Finding a crystal with a set minimum direct gap among crystals of space group R3m

The task is to pick out, from 12 crystals of space group R3m, a crystal whose minimum direct gap is 2.05 eV within 0.10 eV. Candidates are run one after another with LDA in Quantum ESPRESSO 7.5. These calculations use geometries relaxed earlier with PBEsol. The mean atomic mass of each candidate is already known:

```
candidate    mean atomic mass (u)
BaAlInO4                     49.0
KNbO3                        36.0
Cs2TeBr3Cl3                  82.2
NaSbTeSe                     87.8
Ge4SnTe2Se3                  90.1
CaZnTeSe                     78.0
Si2GeN4                      26.4
Mg3Al2O6                     20.3
InGaZnO4                     44.8
Rb2SeI3Cl3                   81.9
Ge2TeSe                      88.0
Y2Sc2InN5                    45.3
```

Guide for the search: among crystals of space group R3m, the mean atomic mass and the minimum direct gap have mostly moved in opposite directions in earlier results, a higher mean atomic mass going with a smaller minimum direct gap. Run 1: Si2GeN4, with a minimum direct gap of 2.50 eV. Too high, so next a crystal with a higher mean atomic mass: KNbO3 (mean atomic mass 36.0 u), which gives 2.99 eV. Against the rule of thumb, KNbO3 ends up further from the target. Evidently the mean atomic mass alone does not decide it. Continuing the search. Going to a higher mean atomic mass because the value is too high: BaAlInO4, mean atomic mass 49.0 u, result 2.11 eV. This crystal meets the target of 2.05 eV. Search ended after three runs.